### CaY2CrO6 (R-3): reaching a target lattice parameter c by varying the pressure

Our aim is a lattice parameter c of 13.3661 Å for CaY2CrO6 (R-3), within 0.0300 Å, by choosing the pressure. We find the right setting through LAK calculations done with VASP 6.6.1. Calculations can be run only at the settings 0, 4, 8 and 12 GPa.

The first run, at 12 GPa, gives 12.9890 Å. The result is too low. Physics helps with the next choice here: pressure usually shortens the lattice parameters. Following this, we move to 4 GPa, which gives 13.3534 Å. Since this falls within the tolerance, the search ends after two runs.